# Which of the films with (110) faces that contain sulfur has the wanted ionisation energy?

Here we search among 13 films with (110) faces that contain sulfur for one with an ionisation energy of 6.268 eV, within 0.070 eV. Each candidate is calculated in turn with LDA in GPAW 26.7.0. The calculations start from structures that had already been relaxed with PBE.

Before starting, we gather the band gaps of the candidates from earlier calculations, as shown in the table below.

```
candidate      crystal structure                     film  band gap (eV)
CdS(110)             zinc blende                    6.3 Å            1.6
GaCuS2(110)                I-42d                    9.5 Å            1.1
Si5Te2S8(110)                  –  10 Å, Te at the surface            1.6
Pb5Se3S2(110)               C2/m                   16.4 Å            0.9
ZnS(110)             zinc blende                    7.7 Å            2.2
PbS(110)               rock salt                   12.7 Å            1.0
CuInS2(110)                I-42d                    9.9 Å            0.5
Si5S8O2(110)                   –   10 Å, O at the surface            3.0
Si5Se2S8(110)                  –  10 Å, Se at the surface            2.0
Pb2SeS(110)                 P4mm                   18.4 Å            0.9
Hg3TeS2(110)                   –    7 Å, S at the surface            0.3
MgSnS2(110)               P4/mmm                    5.6 Å            0.8
SiS2(110)                      –   10 Å, S at the surface            2.4
```

To choose the next candidate, we rely on a trend seen in earlier results for films with (110) faces that contain sulfur: a larger band gap mostly comes with a higher ionisation energy.

We start with Hg3TeS2(110), which gives 5.830 eV. The result is below the target, so we pick a crystal with a larger band gap. MgSnS2(110), at 0.8 eV, gives 4.303 eV. The result for MgSnS2(110) moved away from the target, against the rule of thumb, so the band gap is not all that counts. We carry on with the search. To bring the result up, we choose Si5S8O2(110), whose band gap is larger at 3.0 eV. The calculation gives 7.392 eV. A linear estimate from the last two results places the target near a band gap of 2.2 eV. The closest remaining candidate is ZnS(110), at 2.2 eV, which gives 6.312 eV. This crystal meets the target of 6.268 eV within the tolerance, which ends the search after four runs.